# Adjusting biaxial strain in the (10-10) plane to set the in-plane stress of PdAs2O6 (P-31m)

Calculations with r2SCAN in VASP were used to find the biaxial strain in the (10-10) plane at which the in-plane stress of PdAs2O6 (P-31m) came to 1.69 GPa, to within 0.20 GPa. Runs were available for -1, -0.5, +0.5 and +1 %, and only for these.

A first run was made at +1 %. It gave 2.41 GPa.

The result up to this point was too high, and more stretching needs more tensile stress. The search accordingly moved to +0.5 %, where the value was 1.22 GPa.

No setting met the tolerance. The target of 1.69 GPa lay between the results for the neighbouring settings +0.5 % and +1 %, but neither was close enough. The closest was +0.5 %, with 1.22 GPa, and a straight line between the two results reached the target at about +0.70 %.